Search among point defects in crystals that contain molybdenum for a wanted change in volume per atom

Here the question is which of 9 point defects in crystals that contain molybdenum reaches a change in volume per atom of −4.281 % within 0.080 %, answered by calculating one candidate at a time with PBE+D3(BJ) in VASP 6.6.1.

Listed below is the distance to the site's neighbours for each candidate, as known from earlier calculations.

| candidate | crystal structure | defect | mean distance to neighbours (Å) |
|---|---|---|---|
| MoSnS4 | P-6m2 | Bi-doped, −2% biaxial strain in the (0001) plane, cell of 24 atoms | 2.65 |
| NbWMo2Se8 | P3m1 | 16.7% Al | 2.58 |
| ReMoSn2S8 | Pmm2 | Bi-doped, cell of 24 atoms | 2.74 |
| MoSeS | P-6m2 | 25% N | 2.06 |
| Mo2Sn2SeS7 | P3m1 | 16.7% Re | 2.42 |
| WMoSeS3 | P3m1 | Nb-doped, cell of 36 atoms | 2.50 |
| WMoTe2S2 | P3m1 | Bi-doped, cell of 36 atoms | 2.88 |
| Mo4Te3Se5 | P3m1 | As-doped, cell of 36 atoms | 2.53 |
| TaW2MoSe8 | Pmm2 | Bi-doped, cell of 24 atoms | 2.90 |

The choice of candidates was guided by earlier results for point defects in crystals that contain molybdenum, in which those with a larger distance to the site's neighbours mostly show a larger change in volume per atom.

First in line is Mo2Sn2SeS7 with 16.7% Re, yielding 0.086 %.

The value lies above the target. The search therefore moves to MoSeS with 25% N, whose distance to the site's neighbours of 2.06 Å is smaller, and obtains −4.315 %.

This crystal is therefore the one sought, and the search ends here.